We have 10 crystals that contain selenium and want the one whose density is 7.00 g/cm³, give or take 0.10 g/cm³. Using r2SCAN in GPAW 26.7.0, we compute the density candidate by candidate. The table below gives the mean atomic mass of each candidate, which is known beforehand.

```
candidate  structure  mean atomic mass (u)
GeSnTeSe      P4/mmm                  99.5
ZnPbSeS       P4/mmm                  95.9
Be4TeSe3       P-43m                  50.1
AgSbTeSe       I-4m2                 109.1
SnSeS             Cc                  76.6
CaZnCdSe3       P3m1                  75.8
P2SeO2        I4/mmm                  34.6
Li4SeS        P4/mmm                  23.1
Sn4TeSeS2       C2/m                  93.2
ScInCdSe4       P222                  84.0
```

Among crystals that contain selenium, a higher mean atomic mass mostly goes with a higher density, according to earlier results. That helps us pick the next candidate. We begin with P2SeO2, which gives 4.53 g/cm³. That is too low, so next we take a crystal with a higher mean atomic mass: ScInCdSe4, whose mean atomic mass is 84.0 u. It gives 4.73 g/cm³. Below the target, so we choose AgSbTeSe, whose mean atomic mass of 109.1 u is higher, and obtain 7.01 g/cm³. That matches 7.00 g/cm³ within the tolerance, so this crystal is our answer.